The band gap of Ga2O3 (C2/m) should come to 2.629 eV, within 0.030 eV. I searched for the biaxial strain in the (010) plane that does this, using r2SCAN in the unnamed code. We can only run it at -1.5, 0, +1.5 and +3 %.

The starting point was -1.5 %, which gave 3.169 eV. The value from the first run was too high, and that run already used an extreme setting. So the search can only go one way. 0 % comes next and gives 3.022 eV. A linear estimate from the last two runs puts the target near +4.0 %. I used +3 %, the closest setting available. The result was 2.618 eV. This lies within the tolerance of the target. The search took three runs.